Using PBE in Quantum ESPRESSO 7.5, we look for a crystal with a minimum direct gap of 0.76 eV, within 0.09 eV, among 10 crystals of three elements. The candidates are calculated one by one.

For every candidate, the mean atomic mass is known in advance. Here are the values:

| candidate | mean atomic mass (u) |
|---|---|
| Mg5Te2S3 (I-4m2) | 47.3 |
| Ba2ZrS4 (I4/mmm) | 70.6 |
| Rb2NiTe2 (Immm) | 97.0 |
| Ga2AsP (Cm) | 61.3 |
| Li6Hf2S7 (C2/c) | 41.5 |
| MgTa2O6 (P4_2/mnm) | 53.6 |
| ZnCd4Se5 (Imm2) | 91.0 |
| ScGaO3 (P6_3/mmc) | 32.5 |
| GeSn3O8 (P-4m2) | 46.4 |
| Li8Te3O (Pm-3m) | 37.9 |

Earlier results tell us something useful here: among crystals of three elements, the minimum direct gap is mostly smaller when the mean atomic mass is higher. The choice of candidates follows this trend. The first candidate is GeSn3O8, and its minimum direct gap comes out as 1.26 eV. Too high. Next is MgTa2O6, whose mean atomic mass is higher, at 53.6 u. Its result is 2.95 eV. This goes against the rule of thumb: MgTa2O6 takes us further from the target. Clearly the mean atomic mass is not the only factor, and the search goes on. Since we are above the target, we move to a higher mean atomic mass and try Rb2NiTe2, with a mean atomic mass of 97.0 u. This gives 0.65 eV. Fitting a straight line through the last two results, the target lies near a mean atomic mass of 94.9 u. So we try ZnCd4Se5, with a mean atomic mass of 91.0 u, and obtain 0.52 eV. The result for ZnCd4Se5 moved away from the target, against the rule of thumb. So the mean atomic mass is not all that counts. We continue the search. We need a higher result, which points to a lower mean atomic mass. Ba2ZrS4, with 70.6 u, gives 0.78 eV. The result is within the tolerance, and this crystal is the one the search was after.